I look for the share of S replaced by O that gives BaS (rock salt) a bulk modulus of 46.4 GPa, within 1.0 GPa. Method: PBEsol, run in VASP 6.6.1. Runs are possible at 0, 25, 50, 75 and 100 % only.

First run, at 50 %: 54.7 GPa. The value is too high, and one run gives no direction. Second run at 75 %: 62.8 GPa. A linear estimate gives about 24 %. I take 25 %, the nearest setting, and get 50.0 GPa. The last two points, joined by a straight line, put the target near 11 %. Closest available: 0 %. It gives 46.6 GPa. This is close enough to 46.4 GPa. The search ends after four runs.

Below are all runs, in the order in which I ran them.

| share replaced (%) | bulk modulus (GPa) |
|---|---|
| 50 | 54.7 |
| 75 | 62.8 |
| 25 | 50.0 |
| 0 | 46.6 |